Which of 15 crystals that contain tungsten has a product of resistivity and mean free path of 23.264 ×10⁻¹⁶ Ω m², within 1.000 ×10⁻¹⁶ Ω m²? Calculations with PBEsol in VASP 6.6.1, one candidate at a time, can find out. For every candidate, the volume per atom is known from previous calculations:

```
candidate   structure  volume per atom (Å³)
WMo              Cmmm                15.539
AlWCO            P3m1                11.553
NbWMo2           C2/m                15.886
W2Mo        CdI2 type                15.606
NbWGe4         P4/mmm                15.394
TaAl4W         P4/mmm                15.646
NbW3       Cu3Au type                16.500
TaWSi4         P4/mmm                13.869
AgPtW2           Pmm2                15.408
Ir2W             Cmcm                14.512
TaWMoC3            R3                10.588
PtIrWMo          Pmm2                14.784
HfWC             P3m1                13.775
Nb2WCN2          P3m1                10.570
NbWSi4         P4/mmm                13.879
```

Earlier results for crystals that contain tungsten show that those with a larger volume per atom mostly have a smaller product of resistivity and mean free path, which helps guide the choice.

The first candidate is NbWGe4, and its product of resistivity and mean free path comes out as 19.229 ×10⁻¹⁶ Ω m². Since the value is below the target, PtIrWMo follows, its volume per atom of 14.784 Å³ being smaller. It returns 9.977 ×10⁻¹⁶ Ω m². With PtIrWMo, the value drifts away from the target despite the rule of thumb. So volume per atom is only part of the picture, and the search carries on. To bring the value up, a crystal with a smaller volume per atom is chosen: HfWC, at 13.775 Å³. It gives 51.261 ×10⁻¹⁶ Ω m². By a linear estimate from the last two results, the target lies near a volume per atom of 14.459 Å³. The closest remaining candidate is Ir2W, at 14.512 Å³, which yields 12.008 ×10⁻¹⁶ Ω m². The last two points suggest, along a straight line, a volume per atom near 14.301 Å³. Among those left, NbWSi4 is closest at 13.879 Å³, and its result is 21.928 ×10⁻¹⁶ Ω m². Going by a straight line through the last two results, the target should sit at a volume per atom of about 13.794 Å³. Next comes TaWSi4 (13.869 Å³), giving 22.614 ×10⁻¹⁶ Ω m². This is the crystal the search was looking for, found after six runs.